This memo describes a search for the biaxial strain in the (0001) plane at which TiSe2 (CdI2 type) has a Fermi velocity of 4.108 ×10⁵ m/s, with a tolerance of 0.030 ×10⁵ m/s. The calculations use rev-vdW-DF2 in VASP. Only the following settings can be evaluated: -1.6, -0.8, 0, +0.8 and +1.6 %.

An initial run is made at +0.8 % and gives 3.694 ×10⁵ m/s. Since the result falls short of the target and the direction is not yet known, a further run is made at 0 %, giving 3.856 ×10⁵ m/s. The linear estimate based on the last two runs is approximately -1.24 %. The closest setting that can be used is -1.6 %, and it yields 4.124 ×10⁵ m/s. This satisfies the tolerance, and the search is concluded.